Setting the share of Nb replaced by Ta for a target density in LiNbO3 (R3c)

The task is to find the share of Nb replaced by Ta at which LiNbO3 (R3c) has a density of 7.4 g/cm³, within 0.1 g/cm³. Calculations with r2SCAN, run in VASP, provide the answer. The available runs cover 0, 25, 50, 75 and 100 % and nothing in between.

At 25 %, the first calculation yields 5.4 g/cm³. To see which way the value moves after a first result that is too low, we add a run at 75 % and obtain 6.7 g/cm³. The last step was in the right direction but too small. Pushing on to 100 % gives 7.4 g/cm³. This result falls inside the tolerance, and the search stops here.